**Determination of the strain along [0001] under uniaxial stress at which InSe (R3m) attains a specified band gap**

At which strain along [0001] under uniaxial stress does the band gap of InSe (R3m) come to 0.436 eV, to within 0.010 eV? This is answered here by PBE+D3(BJ) calculations using the unnamed plane-wave code. The available settings are restricted to 0, +1, +2 and +3 %.

Starting at 0 %, the calculation yields 0.296 eV. At the outermost setting used in the first run, the value came out too low, which leaves only the settings on one side. Of these, +2 % is taken next and gives 0.435 eV. Agreement with the target within the tolerance is reached, and the search is closed, two runs having been made.